Search for the biaxial strain in the (001) plane that sets the density of states near the Fermi level of RuWO4 (Cmmm)

Using r2SCAN in VASP 6.6.1, runs at several settings of the biaxial strain in the (001) plane are made until the density of states near the Fermi level of RuWO4 (Cmmm) lies within 0.001 states/eV per atom of 0.398 states/eV per atom. All calculations start from structures relaxed with PBE. The available settings are limited to -2.4, -1.2, 0, +1.2 and +2.4 %.

The first run, at 0 %, gives 0.422 states/eV per atom. This lies above the target, and the direction is not yet known. The second run, at +2.4 %, gives 0.398 states/eV per atom. This meets the target of 0.398 states/eV per atom within the tolerance, and no further runs are needed.